The task: find among 16 sheets that contain oxygen one whose ionisation energy is 5.260 eV, within 0.200 eV. I worked through the candidates one at a time with HSE06@PBE in GPAW 26.7.0. All structures were first relaxed with r2SCAN+D3(BJ), and the calculations start from those. The table below lists the band gap for every candidate, taken from earlier calculations.

| candidate | form | band gap (eV) |
|---|---|---|
| ZnCdH4O4 | single layer | 3.97 |
| CdMoTeO6 | single layer | 4.68 |
| CdH2O2 | single layer | 3.90 |
| CaH2O2 | 3 layers | 5.37 |
| ZnH2O2 | 3 layers | 4.22 |
| SnO2 | single layer | 4.42 |
| ZrMo2O8 | 2 layers | 5.03 |
| Sb2S2O | 2 layers | 2.38 |
| SnO | single layer | 3.41 |
| AlClO | single layer | 7.51 |
| As2O3 | single layer | 5.34 |
| AsPO4 | single layer | 6.37 |
| TeSeO6 | single layer | 4.45 |
| BiIO | 3 layers | 2.30 |
| BiBrO | 3 layers | 3.10 |
| Bi2S2O | single layer | 1.28 |

Among sheets that contain oxygen, earlier results suggest that a larger band gap mostly goes with a higher ionisation energy. That gave me a way to choose.

The first candidate is SnO, and its ionisation energy comes out as 6.034 eV.

The value is too high, so the next candidate has a smaller band gap: BiBrO, at 3.10 eV, giving 7.747 eV.

The rule of thumb failed for BiBrO, whose result moved away from the target. So the band gap is only part of the picture, and I continued. Since the value is too high, I chose Bi2S2O, with a band gap of 1.28 eV, which is smaller. The result is 5.204 eV.

So Bi2S2O it is, with 5.204 eV. That took three runs.